We determine the strain along [11-20] under uniaxial stress at which the volume per atom of YSc5In2N8 (R3m) reaches 12.197 Å³ to within 0.020 Å³, using r2SCAN calculations performed with the unnamed plane-wave code. In the present work, only the settings 0, +1.5, +3 and +4.5 % were accessible to calculation.

We begin at 0 %, which gives 12.088 Å³. The current value is too low. As stretching a crystal usually gives it more volume, the appropriate next setting is +3 %, for which the calculation returned 12.299 Å³.

A linear estimate from the last two runs gives about +1.5 %. The nearest setting that can be used is +1.5 %, yielding 12.191 Å³. The value thus meets the target of 12.197 Å³ within the stated tolerance, and the search ends here after three runs.